One at a time, candidates from 12 crystals that contain sulfur are calculated with MACE-MPA-0 in MACE, until one shows a transverse speed of sound of 2.55 km/s within 0.07 km/s. The candidates and their known mean atomic mass are as follows:

```
candidate            mean atomic mass (u)
BaSnSO6 (F-43m)                     42.68
Li2ScAsS4 (C2/m)                    32.75
MgZn5TeS5 (P3m1)                    53.26
CdPb3S4 (Pm-3m)                    107.78
Mg2Zn2SiGeS8 (C2/m)                 38.33
ScCuSO (Pmm2)                       39.14
Cd3PbS4 (Pm-3m)                     84.08
Zn3Hg2Se4S (R3m)                    94.53
Ge3Se2S (P-3m1)                     67.98
CaCu2GeSe2S2 (C2)                   57.73
Zn2Cd2HgS5 (R3m)                    71.65
ScInFeS4 (Imma)                     49.12
```

In earlier results for crystals that contain sulfur, mean atomic mass and transverse speed of sound have mostly moved in opposite directions, a higher mean atomic mass going with a lower transverse speed of sound. This helps decide which candidate to try.

First, Cd3PbS4 is calculated. Its transverse speed of sound is 2.15 km/s. That is too low, so a crystal with a lower mean atomic mass comes next: Zn2Cd2HgS5, whose mean atomic mass is 71.65 u. It gives 1.94 km/s. The result for Zn2Cd2HgS5 moved away from the target, against the rule of thumb, so the mean atomic mass is not all that counts. The search continues. To bring the value up, a crystal with a lower mean atomic mass is chosen: MgZn5TeS5, at 53.26 u. It gives 2.21 km/s. The value falls short of the target. Next is BaSnSO6, which has a lower mean atomic mass (42.68 u), and it gives 3.99 km/s. By a linear estimate from the last two results, the target lies near a mean atomic mass of 51.24 u. The closest remaining candidate is ScInFeS4 (49.12 u), which gives 2.57 km/s. This is the crystal the search was looking for, found after five runs.